Task: find the pressure at which the maximum zone-centre phonon frequency without LO shift of HfTa3C4 (Pm-3m) reaches 677.58 cm⁻¹, within 1.00 cm⁻¹. Calculations with PBE in GPAW 26.7.0 answer this. The available settings are 0, 2.5, 5 and 7.5 GPa, and nothing in between can be run.

At 0 GPa, the first result is 657.26 cm⁻¹. Already at an end of the range, the first run gave a value that is too low. That leaves settings on one side only. Next is 5 GPa, which gives 671.69 cm⁻¹.

A straight line through the last two runs reaches the target near 7.0 GPa. The nearest available setting is 7.5 GPa, which gives 678.21 cm⁻¹. That is within the tolerance of the target, so the search ends.